Finding the biaxial strain in the (001) plane at which Ir2Se3 (Pbcn) reaches a target volume per atom

Finding the biaxial strain in the (001) plane at which the volume per atom of Ir2Se3 (Pbcn) is 18.635 Å³, within 0.050 Å³, took several PBEsol calculations in CP2K 2026.2, which I describe below. Bear in mind that the calculations can be set up at -1.5, 0, +1.5 and +3 % and at no other settings.

The first setting was 0 %, with a result of 18.345 Å³. Since the value was too low and stretching a crystal usually gives it more volume, the sensible next step was +1.5 %. It gave 18.654 Å³.

Since this lies within the tolerance, the search was complete after two runs. Interpolating between the runs, exactly 18.635 Å³ would be reached at about +1.41 %.